The target is an in-plane stress of −12.95 GPa for BN (Fmm2), within 2.00 GPa. The corresponding biaxial strain in the (010) plane is located by a sequence of LDA calculations in CP2K. Only the settings -1.5, -0.75, +0.75 and +1.5 % are accessible to the calculations.

Starting at +0.75 %, the calculation returns 7.97 GPa.

The current value is too high. It is known that more stretching needs more tensile stress. The search therefore moves to −0.75 %, which yields −8.56 GPa.

From a linear estimate based on the last two runs, the target lies at about −1.15 %. The next run is therefore made at −1.5 %, the nearest available setting, and gives −17.77 GPa.

The available settings do not include one that reaches −12.95 GPa within the tolerance. The results for the neighbouring settings −1.5 % and −0.75 % lie on either side of it, with −0.75 % the closer at −8.56 GPa. Linear interpolation between these results gives about −1.11 %.

The table below lists every run from the preceding description, ordered by time of execution.

| strain (%) | in-plane stress (GPa) |
|---|---|
| 0.75 | 7.97 |
| −0.75 | −8.56 |
| −1.5 | −17.77 |